Solution: choosing the share of Sn replaced by Si that gives Sn (diamond) its wanted longitudinal speed of sound

Problem: at which share of Sn replaced by Si does the longitudinal speed of sound of Sn (diamond) reach 4.532 km/s, within 0.200 km/s? Calculations with PET-OMAD-S in UPET answer this. The setting must be one of 0, 37.5, 50, 87.5 and 100 %, as no other runs are possible.

To begin, 0 % is tried, giving 3.424 km/s. Result of the first run: too low, at an extreme setting. That leaves the settings on one side only. Next: 37.5 %, which gives 4.124 km/s. Next comes 50 %, the available setting nearest to 59 %, where a straight line through the last two runs reaches the target. It gives 4.613 km/s. This meets the target: 50 % gives 4.613 km/s, after three runs.